The question is which of 12 films with (100) faces has a work function of 4.079 eV. A tolerance of 0.030 eV is allowed. Each candidate is calculated one at a time with PBE in VASP 6.6.1.

The table gives the mean nearest-neighbour distance for each candidate. These values come from earlier calculations.

| candidate | crystal structure | film | mean nearest-neighbour distance (Å) |
|---|---|---|---|
| Pd4Si3Ge(100) | – | 11 Å, Ge at the surface | 2.4674 |
| CaPd2As2(100) | I4/mmm | 6.5 Å | 2.6062 |
| Ta3V2W5(100) | – | 8 Å, V at the surface | 2.6757 |
| Ni2Pd(100) | Immm | 4.0 Å | 2.4353 |
| FeRh2Sb(100) | I4/mmm | 4.0 Å | 2.5980 |
| NbMo(100) | Cmmm | 12.9 Å | 2.7194 |
| Al6Cu(100) | C2/m | 4.4 Å | 2.5966 |
| TiGaSb(100) | Fdd2 | 5.3 Å | 2.6345 |
| Al5Ni(100) | Cmmm | 3.9 Å | 2.5393 |
| NiSb2(100) | – | 10 Å, Sb at the surface | 2.5024 |
| Cu2AgSn(100) | Ama2 | 8.9 Å | 2.6549 |
| Sn(100) | I4_1/amd | 5.9 Å | 2.9655 |

Earlier results for films with (100) faces show a pattern. Those with a larger mean nearest-neighbour distance mostly have a smaller work function. This guides the choice.

1. The search begins with NbMo(100). It gives 3.714 eV.
2. The value is too low. We choose Al5Ni(100), whose mean nearest-neighbour distance is smaller, at 2.5393 Å. It returns 4.313 eV.
3. The last two results define a straight line. It reaches the target at a mean nearest-neighbour distance of roughly 2.6097 Å. The nearest candidate left is CaPd2As2(100), at 2.6062 Å, which gives 4.068 eV.

That is the crystal we wanted. The search took three runs.